## Finding the pressure that gives TiSe2 (CdI2 type) a chosen lattice parameter a

The task is to find the pressure at which TiSe2 (CdI2 type) has a lattice parameter a of 3.444 Å, give or take 0.003 Å. We use PBE+D3(BJ) in GPAW and try one setting after another. Only 0, 1, 2 and 4 GPa are available as settings for the runs, and any answer must be chosen from among them.

Our first calculation, at 0 GPa, yields 3.481 Å. Because the current value is too high, we need to push it the other way. Here a basic physical fact helps: pressure usually shortens the lattice parameters. Following it, we choose 1 GPa and obtain 3.463 Å. A linear estimate from the last two runs points to roughly 2.1 GPa. The nearest setting we can use is 2 GPa, which gives 3.446 Å. That result is close enough to the target, 3.444 Å, and the search ends after three runs.